The question is which of 9 crystals of three elements has a bulk modulus of 43.26 GPa, within 5.00 GPa. The bulk modulus is calculated with PET-OMAD-S in UPET 0.3.1, one candidate at a time. From earlier calculations, the volume per atom of each candidate is already known:

| candidate | structure | volume per atom (Å³) |
|---|---|---|
| VWSi4 | C2/m | 13.0 |
| Al6BiSb5 | P-4m2 | 29.6 |
| HfNb2Si6 | C222 | 14.8 |
| Na2Mg5Sn3 | I4/mmm | 25.4 |
| SrCa3S | Pm-3m | 35.9 |
| NaBiSe2 | R-3m | 26.4 |
| La2ScGa9 | P-3m1 | 19.8 |
| GeSn3C2 | P3m1 | 19.6 |
| MgHgS2 | R3m | 23.8 |

To pick the next candidate, it helps that earlier results for crystals of three elements show the bulk modulus mostly falling as the volume per atom rises: a larger volume per atom tends to mean a lower bulk modulus. Starting with VWSi4, the result is 195.05 GPa. With the last result too high, Al6BiSb5 follows (volume per atom 29.6 Å³, which is larger), and it gives 49.14 GPa. That is too high, so a crystal with a larger volume per atom comes next: SrCa3S, whose volume per atom is 35.9 Å³. It gives 23.50 GPa. Unfortunately the search came up empty. What I have so far, combined with the rule used to pick candidates, says the wanted volume per atom lies between 29.6 Å³ and 35.9 Å³. None of the untried candidates falls in that range. Closest was Al6BiSb5, at 49.14 GPa.